The question is which of 13 crystals of space group P4/mmm has a density of 15.396 g/cm³, within 0.400 g/cm³. I calculated candidates one at a time using PBEsol in VASP.

The table below lists the mean atomic mass of each candidate, which was already known.

| candidate | mean atomic mass (u) |
|---|---|
| Ca2TiNiO6 | 28 |
| Ta2VMo3 | 117 |
| Ba2LaTaO6 | 69 |
| Ca2MgPN | 30 |
| FePt | 125 |
| Al6CoNi4Pt | 54 |
| Ti2SiPbO6 | 43 |
| AlTlF4 | 51 |
| LiAuSe | 94 |
| Ba2NbSnSe6 | 96 |
| Li5MgP | 13 |
| Co4NiRu5 | 80 |
| K4HF3 | 27 |

For crystals of space group P4/mmm, earlier results point to a pattern: a higher mean atomic mass usually comes with a higher density. That is what I went by here.

1. I began with Al6CoNi4Pt and got 7.450 g/cm³.
2. To bring the value up I chose FePt, with a higher mean atomic mass (125 u). It gives 15.646 g/cm³.

This crystal fits the target within the tolerance, and I stopped the search after two runs.